The aim is to find the pressure at which the bulk modulus of LiNbO3 (R3c) reaches 151.49 GPa, to within 3.00 GPa. This is determined from calculations with PBEsol in VASP. Runs can be carried out at 0, 4, 8 and 16 GPa, and nowhere in between.

The initial calculation, at 0 GPa, returns 116.25 GPa. A value below the target from the first run, taken at an end of the range, leaves only one direction open. Next in that direction is 4 GPa, with a result of 135.41 GPa. On a linear estimate from the two latest runs, the target lies near 7.4 GPa. The nearest setting is 8 GPa, giving 151.24 GPa. As this is within the tolerance around the target, the search ends.